Locating a crystal with a given minimum direct gap among crystals of three elements

Among 12 crystals of three elements, we look for one with a minimum direct gap of 4.276 eV, within 0.100 eV. Each candidate is calculated in turn, using LDA in CP2K. For reference, the table below lists the formation energy of every candidate, taken from earlier calculations.

| candidate | structure | formation energy (eV/atom) |
|---|---|---|
| GaIn2P3 | Imm2 | -0.28 |
| Ge2TeS | Cm | -0.18 |
| YAlO3 | Imma | -3.71 |
| MgGeO3 | Pnma | -2.32 |
| Zn4TeSe3 | P3m1 | -0.59 |
| Al3Sb2As | P3m1 | -0.26 |
| B3AsP2 | P3m1 | -0.31 |
| Ga6AsP5 | P-4m2 | -0.41 |
| Ge2N2O | Cmc2_1 | -0.90 |
| Si7PbC8 | Pm | 0.04 |
| Sc2InN3 | Immm | -1.57 |
| KYTe2 | R-3m | -1.48 |

Earlier results for crystals of three elements show that those with a higher formation energy mostly have a smaller minimum direct gap. This guides the choice of the next candidate.

We start with GaIn2P3, whose minimum direct gap comes out as 0.749 eV. Since this falls short, we choose a candidate with a lower formation energy, namely YAlO3 (-3.71 eV/atom). Its result is 4.334 eV. That matches 4.276 eV within the tolerance, so this crystal is the one sought, found after two runs.